# Selecting from crystals that contain sulfur by maximum zone-centre phonon frequency without LO shift

This brief records a search among 11 crystals that contain sulfur for a maximum zone-centre phonon frequency without LO shift of 308.2 cm⁻¹ (tolerance 10.0 cm⁻¹). Each candidate is calculated in turn with VASP at the PBE level.

Previous calculations give the following volumes per atom for the candidates.

| candidate | structure | volume per atom (Å³) |
|---|---|---|
| KAg2SbS4 | I-42m | 26.59 |
| In2S | Pn-3m | 47.42 |
| CuAgS | Cmcm | 19.17 |
| Sn2SeS | P4/mmm | 26.37 |
| Pb3SeS2 | P3m1 | 36.57 |
| LiAl5S8 | F-43m | 18.19 |
| MgHgS2 | P3m1 | 24.97 |
| AgAsS2 | R-3m | 19.22 |
| SrMgS2 | R-3m | 22.52 |
| MgS2 | P6_3/mmc | 20.88 |
| GaInS2 | P4/mmm | 20.88 |

For crystals that contain sulfur, previous results indicate that the maximum zone-centre phonon frequency without LO shift is mostly lower where the volume per atom is larger. The choice of candidates is guided accordingly.

AgAsS2 is calculated first. Its maximum zone-centre phonon frequency without LO shift is 255.2 cm⁻¹. Since the value falls short of the target, the next candidate has a smaller volume per atom. This is LiAl5S8 (18.19 Å³), which yields 453.6 cm⁻¹. The value lies above the target. Moving to a larger volume per atom, the next choice is CuAgS (volume per atom: 19.17 Å³), with the result 304.4 cm⁻¹. This crystal therefore meets the requirement, and the search concludes after three runs.